At what biaxial strain in the (0001) plane does LaIn2BiO6 (P-3m1) have a band gap of 1.344 eV, within 0.010 eV? PBEsol runs in VASP are used to find out. Runs are possible only at -2.4, -1.6, -0.8 and 0 %.

Run one: 0 %, giving 1.486 eV.
Already at an end of the range, the first run gave a value that is too high. That leaves settings on one side only. Next is −0.8 %, which gives 1.413 eV.
By a linear estimate, the target lies near −1.56 %. The next run uses the nearest setting, −1.6 %, and returns 1.343 eV.
That is within the tolerance of the target, so the search ends.